## Tuning ZnO (wurtzite) to a chosen mean nearest-neighbour distance by varying the pressure

This search asks which pressure gives ZnO (wurtzite) a mean nearest-neighbour distance of 1.938 Å, within 0.002 Å. The calculations are done with Tersoff in LAMMPS. Runs can be done at 0, 4, 8 and 12 GPa, but not at any setting in between or beyond.

At 0 GPa, the first result is 1.971 Å.
Physics helps here: pressure usually brings the atoms closer together. As the current value is too high, we move to 4 GPa. The result is 1.954 Å.
A straight line through the last two runs reaches the target at about 7.8 GPa. The nearest available setting is 8 GPa, which gives 1.939 Å.
That meets the target of 1.938 Å. The search is complete after three runs.